# The share of Ag replaced by Co that gives Ag (fcc) a chosen lattice parameter a

Calculations with MACE-MPA-0, run in MACE, were used to find the share of Ag replaced by Co that brings the lattice parameter a of Ag (fcc) to 3.6150 Å, allowing a deviation of 0.0400 Å. For this question the available runs cover 0, 25, 75 and 100 % only.

At 0 %, the starting point, the calculation yields 4.1616 Å. Too high at the extreme setting, so the next run moves inward. At 25 % the result is 4.0403 Å. The direction is right but the distance too short. At 100 %, further along, the value comes out at 3.5197 Å. A linear estimate from the last two results puts the target near 86 %, so the next run is at 75 %, the closest setting available, and gives 3.6968 Å. No available setting reaches the target of 3.6150 Å within the tolerance. It falls between the results of the neighbours 75 % and 100 %, of which 75 %, with 3.6968 Å, is the closer. Joining the two results with a straight line puts the target at approximately 87 %.

For reference, every run mentioned so far appears below, in the sequence in which it was performed.

```
share replaced (%)	a (Å)
0	4.1616
25	4.0403
100	3.5197
75	3.6968
```